For Ge2As2Te4S (R3m), the biaxial strain in the (0001) plane was varied to bring the density to 5.85 g/cm³, within 0.01 g/cm³. Each run was a rev-vdW-DF2 calculation in VASP. For this question, the available settings were -1, 0, +1 and +2 %, and each run used one of these values.

A first run was made at 0 %. It gave 5.79 g/cm³. At this point the value was too low. From physics, stretching a crystal usually lowers its density. Following this, -1 % was run next and gave 5.85 g/cm³. As this was close enough to 5.85 g/cm³, the search was finished.